Which of 14 crystals that contain arsenic has a minimum direct gap of 0.394 eV, within 0.040 eV? I calculated the minimum direct gap with PBE in VASP 6.6.1, one candidate at a time.

Each candidate's mean atomic mass was available before the search:

```
candidate             mean atomic mass (u)
CsAsH2O4 (P2_1/m)                     34.2
Al2Ga3As5 (I-4m2)                     63.8
GaSb3As4 (R3m)                        91.8
Zr2Fe2AsI (R3m)                       82.7
Ga5As4P (I-4m2)                       67.9
SbAsTe2S (C2/m)                       96.8
K4BeAsP (R3m)                         38.8
Ga6AsN5 (P31m)                        46.9
Al7GaAs4P4 (Pmm2)                     42.6
Al4SbAsP2 (Amm2)                      45.8
Al6GaAs6P (Imm2)                      50.9
GaCuAsF (I2_12_12_1)                  56.8
Sr2Li2AsP (Pmm2)                      49.2
Al5InSb5As (Cm)                       77.8
```

Among crystals that contain arsenic, earlier results suggest that a higher mean atomic mass mostly goes with a smaller minimum direct gap. That gave me a way to choose.

The search opens with Al6GaAs6P, whose minimum direct gap turns out to be 1.432 eV.

Since the value is too high, I chose Al5InSb5As, with a mean atomic mass of 77.8 u, which is higher. The result is 0.504 eV.

A straight line through the last two results puts the target at a mean atomic mass of about 81.0 u. Of the remaining candidates, Zr2Fe2AsI comes nearest (82.7 u), and it gives 0.598 eV.

The rule of thumb failed for Zr2Fe2AsI, whose result moved away from the target. So the mean atomic mass is only part of the picture, and I continued. Since the value is too high, I chose GaSb3As4, with a mean atomic mass of 91.8 u, which is higher. The result is 0.363 eV.

So this is the crystal the search was meant to find.